### The electron affinity of single layers that contain selenium: locating a match

The task: find, among 13 single layers that contain selenium, a crystal whose electron affinity equals 5.131 eV to within 0.050 eV. LDA calculations in VASP handle one candidate at a time. A relaxation with PBE+D3(BJ) provides the crystal structures used here. Earlier calculations give the band gap of each candidate, as the following table lists.

\begin{tabular}{lr}
\hline
candidate & band gap (eV) \\
\hline
GeAsSe & 1.806 \\
As4Se3S3 & 0.793 \\
TiSnSe4 & 0.000 \\
Bi2Sb2Te3Se3 & 0.361 \\
PtSnSe4 & 0.712 \\
ZrSnSe3S & 0.680 \\
BiSbSe3 & 0.743 \\
Mo2SeS3 & 1.706 \\
GaSe & 1.874 \\
Sb2Se3 & 0.713 \\
Hf3Se2S4 & 0.694 \\
PtSnSe2S2 & 1.118 \\
Bi4Te5Se & 0.828 \\
\hline
\end{tabular}

We let earlier results guide the choice: for single layers that contain selenium, the electron affinity is mostly smaller where the band gap is larger. The first candidate is Hf3Se2S4, and its electron affinity comes out as 5.346 eV. We need a larger band gap and take Bi4Te5Se, with 0.828 eV. It returns 4.744 eV. Fitting a straight line to the last two results places the target at a band gap of about 0.742 eV. BiSbSe3, at 0.743 eV, is the closest of those left, and its result is 5.147 eV. The result satisfies the target 5.131 eV, so the search ends here. It takes three runs.